The question is which strain along [100] under uniaxial stress brings the minimum direct gap of AlGa2As2P (I-4m2) to 2.80 eV, within 0.01 eV. It is answered with PBE0@PBE in GPAW. The structures used here come from an earlier relaxation with PBEsol. The data set covers -0.75, 0, +0.75 and +1.5 % and no other settings.

Run 1 is at 0 %. The result is 2.77 eV. This is below the target, and the direction is not yet known. The next run is at +0.75 % and gives 2.70 eV. The last step led away from the target. We turn back and run at −0.75 %. This gives 2.80 eV. The target is met within the tolerance. The search ends after three runs.

All runs from this search are listed below in the order they were made.

```
strain (%)  minimum direct gap (eV)
0                              2.77
0.75                           2.70
−0.75                          2.80
```